Crystals that contain calcium screened for a given volume per atom

The task was to find which of 12 crystals that contain calcium had a volume per atom of 19.652 Å³, within 1.000 Å³. The volume per atom was calculated with PET-OMat-S in UPET for one candidate at a time. The table below gives the mean atomic mass of every candidate, which was known beforehand.

| candidate | mean atomic mass (u) |
|---|---|
| CaV2As2 (P-3m1) | 58.4 |
| CaLi3MnAs3 (R-3) | 42.6 |
| Ca2BiBr (P-6m2) | 92.3 |
| CaMgB8 (Pmn2_1) | 15.1 |
| Ca2HgSb (Heusler) | 100.6 |
| Ba2SrCaLi4Bi4 (C2/m) | 105.5 |
| SrCaTiMnO6 (Pmmm) | 32.6 |
| Ca2Pb (antifluorite) | 95.8 |
| Sr3Ca (Cu3Au type) | 75.7 |
| Ca2TaFeO6 (P4/mmm) | 41.3 |
| Ca5SeS4 (C2/m) | 40.8 |
| Ca2ZnCoSi4O12 (C2) | 25.4 |

We used a trend seen in earlier results for crystals that contain calcium: a higher mean atomic mass mostly went with a larger volume per atom.

1. Ca2TaFeO6 was taken first, and its volume per atom came out at 12.554 Å³.
2. With the result too low, we chose CaV2As2, whose mean atomic mass of 58.4 u was higher. Its calculation gave 19.727 Å³.

With 19.727 Å³, CaV2As2 met the target, and the search ended after two runs.